We want to know at what pressure the mean nearest-neighbour distance of PbSe (rock salt) comes to 2.993 Å, give or take 0.007 Å. To find out, we run PBEsol in Quantum ESPRESSO. The available settings are 0, 2, 4, 6 and 8 GPa. Nothing in between can be computed.

Starting at 0 GPa, we obtain 3.049 Å. A value that is too high has to be corrected, and because pressure usually brings the atoms closer together, the correction means going to 2 GPa. That run gives 3.014 Å.

From the last two runs, a linear estimate puts the target at roughly 3.2 GPa. We run at 4 GPa, as close as we can get, and obtain 2.981 Å. Between 2 GPa and 4 GPa there is no further setting to try, and neither of them lands within the tolerance of the target. Of the two, 4 GPa comes closest with 2.981 Å. If we draw a straight line between the results, 2.993 Å is reached at about 3.3 GPa.